## Finding the biaxial strain in the (0001) plane that gives TcN (NiAs type) a chosen density

For TcN (NiAs type), the biaxial strain in the (0001) plane is sought at which the density comes to 9.36 g/cm³ (within 0.02 g/cm³). The runs use PBE in VASP 6.6.1. Only the settings -1.2, 0, +1.2 and +2.4 % are available for runs.

At -1.2 % the first run gives 9.72 g/cm³.
0 % is chosen next, because the value is too high and stretching a crystal usually lowers its density. It gives 9.61 g/cm³.
Drawing a straight line through the last two results puts the target near +2.7 %. The run at +2.4 %, the nearest setting, gives 9.37 g/cm³.
This matches the target of 9.36 g/cm³ within the tolerance, so the search ends after three runs.